Which of 11 crystals that contain boron has a density of 2.668 g/cm³, within 0.300 g/cm³? The density is calculated with PBE in VASP, one candidate at a time. Candidates listed with their known mean atomic mass:

| candidate | structure | mean atomic mass (u) |
|---|---|---|
| Al2B3P5 | C2 | 24.1 |
| HfSi2B4 | P-62m | 39.7 |
| ZrB3 | Cu3Au type | 30.9 |
| Be3B2Cl3 | P4/mmm | 19.4 |
| ZrB | NiAs type | 51.0 |
| PbB3Sb | P4mm | 72.3 |
| Zr2B | F-43m | 64.4 |
| Al3BN2 | P4mm | 20.0 |
| TlB | P6_3/mmc | 107.6 |
| AlB2P3 | I-4m2 | 23.6 |
| AuB | rock salt | 103.9 |

The candidates are crystals that contain boron. Earlier results for crystals that contain boron indicate that a higher mean atomic mass mostly comes with a higher density, and this guides which candidate is tried. Starting with Be3B2Cl3, the calculated density is 2.007 g/cm³. The next candidate, Al2B3P5, has a higher mean atomic mass of 24.1 u and gives 2.678 g/cm³. The search stops here, since this crystal meets the target. Total: two runs.